## Crystals that contain magnesium screened by band gap

This search looked for a crystal among 17 crystals that contain magnesium whose band gap came to 1.10 eV within 0.20 eV, calculating each candidate in turn with PBE in CP2K. The crystal structures had been relaxed beforehand with r2SCAN. The candidates and their known values of mean atomic mass were as follows.

| candidate | structure | mean atomic mass (u) |
|---|---|---|
| MgCdS2 | R-3m | 50 |
| MgSiO3 | P2_1/c | 20 |
| MgGe2TeO6 | Fm-3m | 39 |
| MgPt | P2_13 | 110 |
| MgHfAl2O6 | P4/mmm | 35 |
| MgF2 | fluorite | 21 |
| MgC2 | I4/mmm | 16 |
| BaMgS2O7 | Ama2 | 31 |
| MgTiAl2O6 | P4/mmm | 22 |
| MgZn | Pmma | 45 |
| Mg2SiSnN4 | C2 | 31 |
| LaYMgO4 | I4mm | 45 |
| MgCd4Te4S | Cm | 102 |
| MgScGe | P6_3/mmc | 47 |
| MgCdSn2O6 | R3 | 47 |
| La4MgIn3Ag8 | Pm-3m | 112 |
| Mg3Zn2Cd3Te8 | Pm | 98 |

In earlier results for crystals that contain magnesium, those with a higher mean atomic mass had mostly shown a smaller band gap. The candidates were selected on this basis.

The search started with MgPt, for which the result was 0.00 eV.

Since the value was below the target, the search moved to a lower mean atomic mass with Mg3Zn2Cd3Te8, at 98 u, which gave 1.11 eV.

The target was met by Mg3Zn2Cd3Te8, at 1.11 eV, after two runs.